### A search for volume per atom among crystals of space group R3m that contain tin

Which of 10 crystals of space group R3m that contain tin has a volume per atom of 16.0 Å³, within 0.6 Å³? The volume per atom is calculated with PBEsol in the unnamed plane-wave code, one candidate at a time. Already known for all candidates is the mean atomic mass, listed below.

| candidate | mean atomic mass (u) |
|---|---|
| GeSn | 95.7 |
| ZnSnSbAs | 95.2 |
| Ni3Cu3Sn2 | 75.5 |
| GeSn4Te2S3 | 89.9 |
| ZrTiSnPbO6 | 56.1 |
| TaSi8SnC10 | 32.2 |
| Zr2AuIrSn2 | 134.8 |
| ZrHfSn2O6 | 60.3 |
| CdSnSb2 | 118.7 |
| MnZn4Sn | 72.5 |

The choice is guided by a trend seen earlier for crystals of space group R3m that contain tin: those with a higher mean atomic mass tend to have a larger volume per atom. We start with TaSi8SnC10. Its volume per atom comes out at 11.2 Å³. Below target. Next is ZrTiSnPbO6, chosen for its higher mean atomic mass (56.1 u), and it gives 13.3 Å³. A linear estimate from the last two results points to a mean atomic mass of about 86.8 u. The closest remaining candidate is GeSn4Te2S3 (89.9 u), which gives 25.6 Å³. A straight line through the last two results puts the target at a mean atomic mass of about 63.5 u. Of the crystals left, ZrHfSn2O6 comes nearest, at 60.3 u, and gives 14.3 Å³. Joining the last two results with a straight line suggests a mean atomic mass near 64.8 u. Among those left, MnZn4Sn is nearest with 72.5 u. It comes out at 15.7 Å³. This crystal meets the target, so the search is done.